The question here is at which pressure the mean nearest-neighbour distance of AlIr (CsCl type) reaches 2.5481 Å, within 0.0010 Å. I answered it with SCAN calculations in GPAW. I should say that runs are possible at 0, 2.5, 5 and 7.5 GPa and at nothing in between.

The first run, at 0 GPa, gave 2.5710 Å.

The value so far is too high. Since pressure usually brings the atoms closer together, the next setting belongs on the side that corrects this, so I tried 2.5 GPa, which gives 2.5631 Å.

Drawing a straight line through the last two results puts the target at roughly 7.2 GPa. The closest setting I could use was 7.5 GPa, and it gave 2.5485 Å.

This result is close enough to 2.5481 Å, so no further runs are needed. The search took three runs in total.